**Candidates from crystals of space group Cmm2 with a prescribed effective electron mass**

Which of 15 crystals of space group Cmm2 has an effective electron mass of 0.35 mₑ within 0.02 mₑ? To answer this, candidates were calculated one after another using r2SCAN as implemented in VASP 6.6.1. For reference, the values of band gap obtained in earlier calculations are summarised below for all candidates.

```
candidate       band gap (eV)
Ti4PdPt3Si2Sn2           0.91
Sc3Al3Ga2As8             0.96
Hf2SiSnO8                3.66
Mg3Zn3Cd2Se8             2.06
Zn3CdTe2Se2              1.23
HfSiGeSnO8               2.88
Al3InSb2As2              0.88
Mg3Be3Cd2S8              3.45
Sr2Ca2As2O               1.59
Zn2CdHgTe2Se2            0.57
Al2Ga2SbAs3              0.82
Mg3Zn3Cd2Te8             1.97
AlIn3Sb2P2               0.44
Zn3CdTe2S2               1.16
Mg3Zn3Cd2S8              2.75
```

Previous results for crystals of space group Cmm2 show a general tendency for the effective electron mass to be larger when the band gap is larger, and candidates were chosen with this in mind. The calculation for Sr2Ca2As2O, the first candidate, gives 0.30 mₑ. The value lies below the target. The next candidate, Mg3Zn3Cd2Te8, has a larger band gap of 1.97 eV and yields 0.15 mₑ. The calculation for Mg3Zn3Cd2Te8 runs counter to the rule of thumb, indicating that factors other than the band gap also play a role. Since the result is too low, a candidate with a larger band gap was selected, namely Mg3Zn3Cd2Se8 (2.06 eV), which gives 0.16 mₑ. Being below the target, this result points to a larger band gap. Mg3Zn3Cd2S8, with 2.75 eV, was therefore calculated next and gives 0.22 mₑ. Since the result is too low, a candidate with a larger band gap was selected, namely HfSiGeSnO8 (2.88 eV), which gives 0.36 mₑ. Its value matches the target of 0.35 mₑ within the tolerance, so this is the crystal being looked for.